# Finding the pressure that gives In2Si2O7 (C2/m) the wanted minimum direct gap

For In2Si2O7 (C2/m), the pressure is varied until the minimum direct gap is 2.85 eV within 0.02 eV. Each run is a PBEsol calculation in VASP. Runs are possible only at 0, 3, 6 and 12 GPa.

A first calculation at 3 GPa yields 2.98 eV.

The result lies above the target, so a second run at 12 GPa is needed to find the direction. It gives 3.32 eV.

A linear estimate from the last two runs points to about -0.4 GPa. The closest available setting, 0 GPa, gives 2.85 eV.

This is within the tolerance, so the search ends.